The task is to identify which of 10 crystals of three elements has a band gap of 1.6 eV, within 0.1 eV. The band gap is calculated with EV93 in VASP, one candidate at a time. Prior to these calculations, all structures were relaxed with r2SCAN.

Known values of the mean atomic mass are listed for each candidate in the table below.

```
candidate  structure  mean atomic mass (u)
LaAgO2      P6_3/mmc                  69.7
LiTaO3           R3c                  47.2
ZnPb3Se4       Pm-3m                 125.4
LiGaS2         I-42d                  35.2
Tl2TeS4         I4/m                  94.9
MgSiAs2        I-42d                  50.6
LaCuO2      P6_3/mmc                  58.6
WSeO6            R-3                  44.9
AlAgSe2         P3m1                  73.2
Cu2GeSe3        Imm2                  72.8
```

Since earlier results for crystals of three elements show a smaller band gap mostly where the mean atomic mass is higher, the candidates are chosen with this in view.

The first candidate is Cu2GeSe3, with a calculated band gap of 0.0 eV. The value is below the target. A lower mean atomic mass is therefore sought, and WSeO6 (44.9 u) is calculated next, giving 1.6 eV. The search among the crystals is therefore complete, with this crystal meeting the target of 1.6 eV.